**Share of Al replaced by Sc as a means of setting the lattice parameter c of LaYAl2O6 (I-42m)**

The aim here is to find the share of Al replaced by Sc for which LaYAl2O6 (I-42m) has a lattice parameter c of 7.77 Å, within 0.02 Å, using PBEsol calculations in Quantum ESPRESSO 7.5. Runs are limited to 0, 25, 50, 75 and 100 %, and no intermediate settings are available.

We begin at 25 %, which gives 7.67 Å.

This is too low, and a single run does not show which way to go, so a second run is made at 50 %. It gives 7.76 Å.

This lies within the tolerance, and the search is complete after two runs in total.